# Selecting from films with (110) faces by their ionisation energies

Calculations with PBEsol, carried out in Quantum ESPRESSO for one candidate after another, are used to find which of 10 films with (110) faces has an ionisation energy of 5.35 eV within 0.20 eV. As a starting point, the band gap of each candidate is taken from earlier calculations and shown in the table.

```
candidate      crystal structure    film  band gap (eV)
Li2S(110)           antifluorite   4.0 Å          3.442
Y2ScInN4(110)               P4mm  11.9 Å          0.935
RbH(110)               rock salt  16.8 Å          2.305
InSb(110)            zinc blende  13.9 Å          0.519
SiGeO4(110)               C222_1  10.0 Å          3.777
Na2PtH6(110)               Fm-3m  10.2 Å          3.538
In2AsP(110)                I-42d   6.3 Å          0.427
SiO2(110)                  I-42d  10.6 Å          3.759
Rb3I2Br(110)              P4/mmm   6.0 Å          3.427
CaSe(110)              rock salt  10.5 Å          1.613
```

Previous results for films with (110) faces indicate that a larger band gap mostly comes with a higher ionisation energy. Candidates are chosen with this in mind.

Calculated first, Rb3I2Br(110) has an ionisation energy of 5.14 eV.

This is too low, so a crystal with a larger band gap comes next: Na2PtH6(110), with 3.538 eV. It gives 6.13 eV.

Above the target as it is, this result calls for a crystal with a smaller band gap. The choice falls on Li2S(110), with 3.442 eV, which gives 5.24 eV.

This crystal is the one sought, and the search ends after three runs.